# Searching crystals of three elements for a target band gap

We want to find, among 12 crystals of three elements, one with a band gap of 1.6 eV, give or take 0.2 eV. Candidates are calculated one after another with HSE06+D3 in VASP 6.6.1. We already have the volumes per atom of all the candidates from earlier work:

| candidate | structure | volume per atom (Å³) |
|---|---|---|
| GaInS3 | Cmc2_1 | 22.55 |
| SiSeS | P2/m | 20.02 |
| H6SeC8 | P2_1 | 11.09 |
| GeH3F | P2_1/c | 13.70 |
| HgH6C2 | P2_1/c | 11.24 |
| Zr2Se3S | P-3m1 | 25.31 |
| Zr3Se5S | R3 | 25.50 |
| CSO | R3m | 22.89 |
| Ga4Se3S | Pm | 24.41 |
| Bi2Te2Se | R-3m | 32.58 |
| InSbS | C2/m | 30.56 |
| Sb2TeSe2 | R-3m | 28.67 |

Earlier results for crystals of three elements show that those with a larger volume per atom mostly have a smaller band gap, which guides the choice.

1. The first candidate is CSO, and its band gap comes out as 6.2 eV.
2. The result is too high. Choosing a larger volume per atom, we take Bi2Te2Se, whose volume per atom is 32.58 Å³, and get 0.6 eV.
3. The last two results, taken on a straight line, reach the target at a volume per atom of approximately 30.85 Å³. The candidate closest to this value is InSbS (30.56 Å³), for which the result is 1.5 eV.

The result meets the target of 1.6 eV, so this is the crystal we wanted.